# Matching a target ionisation energy across films with (11-20) faces

This search asks which of 10 films with (11-20) faces has an ionisation energy of 5.3 eV, within 0.1 eV. We calculate the ionisation energy with HSE06+D3(BJ) in VASP 6.6.1, one candidate at a time. We take the crystal structures from relaxations carried out with PBE. Earlier calculations give the band gap of each candidate, listed below.

| candidate | crystal structure | film | band gap (eV) |
|---|---|---|---|
| Al2Ga2InAs5(11-20) | R3m | 8.2 Å | 1.77 |
| ZnCdTe2(11-20) | R3m | 9.0 Å | 2.29 |
| ZnCd2S3(11-20) | P3m1 | 4.1 Å | 3.31 |
| AlGaBiSb(11-20) | R3m | 6.7 Å | 0.25 |
| GdInN2(11-20) | R-3m | 3.5 Å | 1.01 |
| Ga2SiTe(11-20) | P3m1 | 6.2 Å | 1.08 |
| CdHgSeS(11-20) | P3m1 | 8.6 Å | 2.01 |
| Cd2SeS(11-20) | P3m1 | 8.6 Å | 2.62 |
| ZnGeN2(11-20) | R3m | 9.7 Å | 1.20 |
| In2SbAs(11-20) | R3m | 9.1 Å | 1.21 |

This trend holds for films with (11-20) faces in earlier results: as the band gap gets larger, the ionisation energy mostly gets higher. It guides which candidate comes next.

For GdInN2(11-20), the first candidate, the calculation yields 4.0 eV. To raise the value, the next candidate is ZnCdTe2(11-20), with a larger band gap of 2.29 eV. It gives 5.8 eV. A linear estimate from the last two results places the target near a band gap of 1.93 eV. The closest remaining candidate is CdHgSeS(11-20), at 2.01 eV, which yields 6.4 eV. The rule of thumb fails for CdHgSeS(11-20), whose result moves away from the target. Other factors besides the band gap matter. To bring the value down, the next candidate is Ga2SiTe(11-20), with a smaller band gap of 1.08 eV. It gives 5.3 eV. The result falls within the tolerance of the target, so this crystal is the one sought, found after four runs.